I want the pressure at which HfSnSe2S2 (Pm) has a volume per atom of 23.343 Å³, to within 0.100 Å³. The runs are rev-vdW-DF2 calculations in CP2K. Runs are possible at 0, 1, 2, 3 and 4 GPa only, so I have to work with those points.

I start at 0 GPa, which gives 24.797 Å³. The value so far is too high. Since pressure lowers the volume per atom, I moved to 2 GPa, which gives 23.398 Å³. That is within the tolerance. At 2 GPa the value is 23.398 Å³, reached after two runs.